Target density of V3Si (Pm-3n): scan over biaxial strain in the (001) plane

This search looked for the biaxial strain in the (001) plane at which V3Si (Pm-3n) had a density of 5.884 g/cm³, within 0.004 g/cm³. All runs used PBEsol in VASP. Runs could be carried out only at 0, +0.5, +1 and +1.5 %.

A first run was made at +1 %. It gave 5.919 g/cm³. So far the value had been too high. It is established that stretching a crystal usually lowers its density, so +1.5 % was chosen for the next run, and it gave 5.886 g/cm³. The value fell within the tolerance around the target of 5.884 g/cm³, which ended the search.